Task: find the strain along [001] under uniaxial stress that gives W7Mo (P-4m2) a volume per atom of 16.21 Å³, within 0.02 Å³. The answer comes from PBE calculations done in VASP. Runs can only be done at -1.6, -0.8, 0, +0.8 and +1.6 %.

At 0 %, the first value is 16.37 Å³.

So far the result is too high. It is known that stretching a crystal usually gives it more volume. This points to -0.8 % as the next setting, which gives 16.29 Å³.

Drawing a straight line through the last two results puts the target near -1.60 %. The next run is at -1.6 %, the nearest setting available, and gives 16.21 Å³.

This is within the tolerance. The search is complete.